Dependence of the lattice parameter c of TiSiC2 (R3m) on the share of C replaced by P

This section describes how I searched for the share of C replaced by P at which the lattice parameter c of TiSiC2 (R3m) equals 16.0440 Å within 0.0200 Å, with calculations at the PBEsol level in VASP 6.6.1. Only 0, 3.85, 7.14 and 12.5 % can be used as settings.

At 3.85 %, the first calculation yields 16.1125 Å. The first result exceeds the target. To find out which way to go, I made a second run at 7.14 % and obtained 16.2110 Å. A linear estimate from the last two points gives about 1.6 %, so I chose the nearest available setting, 0 %. This yields 15.9918 Å. Since the target of 16.0440 Å lies between the results of the adjacent settings 0 % and 3.85 %, and neither is within the tolerance, the search stops here without a match. I take 0 % as the closest setting (15.9918 Å). A linear estimate puts the target at about 1.7 %.

For reference, all of these runs are collected in the following table in the order I made them.

| share replaced (%) | c (Å) |
|---|---|
| 3.85 | 16.1125 |
| 7.14 | 16.2110 |
| 0 | 15.9918 |